The target was a band gap of 7.6 eV, within 0.2 eV. The candidates were 13 crystals of 5 elements. I calculated one at a time, with HSE06@PBE in GPAW. I didn't relax the structures with the method used here. They had been relaxed with PBE beforehand. The table lists the mean atomic mass of each candidate. These values were known beforehand.

| candidate | structure | mean atomic mass (u) |
|---|---|---|
| ZrHfGeSnO8 | I-4 | 49.1 |
| SrCaWMoO8 | I-4 | 44.6 |
| Al2GaInSb2As2 | C2 | 79.0 |
| Cs2InSbBrCl5 | I4mm | 76.0 |
| Zn3WPb3Sb2O14 | P321 | 63.9 |
| Mg3ZnGe2Sn2N8 | P1 | 39.6 |
| MgZnCd2Te3Se | Pm | 97.0 |
| CsBe2BO3F2 | R32 | 27.5 |
| Na4MgTe2BrCl | I4mm | 54.1 |
| K4Na4SiGe3As8 | C2 | 54.7 |
| Sr4TaNbAl2O12 | I4/mmm | 43.5 |
| Cs2InBiBrCl5 | I4mm | 84.7 |
| BaSrZrHfO6 | P2/m | 59.1 |

Among crystals of 5 elements, a higher mean atomic mass mostly goes with a smaller band gap. That guides the choice here.

The first candidate was K4Na4SiGe3As8. Its band gap came out at 1.4 eV.

Too low. Next was Mg3ZnGe2Sn2N8, with a lower mean atomic mass of 39.6 u. The result was 2.5 eV.

The value was too low, so the next candidate needed a lower mean atomic mass. CsBe2BO3F2 has 27.5 u. Its result was 7.7 eV.

This one fits, so I stopped here.